### Setting the density of GeBi4Te7 (P-3m1) through the pressure

For GeBi4Te7 (P-3m1), the aim is to find the pressure at which the density becomes 7.685 g/cm³, within 0.030 g/cm³. This was done with rev-vdW-DF2, using VASP. Keep in mind that we can run it at 0, 1, 2, 3 and 4 GPa, and at no other setting.

The first run was at 0 GPa, with a result of 7.476 g/cm³. The value so far is too low. Since pressure raises the density, the next setting belongs on the side that corrects this, so I tried 2 GPa, which gives 7.847 g/cm³.

The linear estimate from the two latest runs is about 1.1 GPa. At 1 GPa, the nearest setting available, the result was 7.675 g/cm³. This result is close enough to 7.685 g/cm³, so no further runs are needed. The search took three runs in total.

The table below lists every run from the steps above, in the order they were done.

\begin{tabular}{lr}
\hline
pressure (GPa) & density (g/cm³) \\
\hline
0 & 7.476 \\
2 & 7.847 \\
1 & 7.675 \\
\hline
\end{tabular}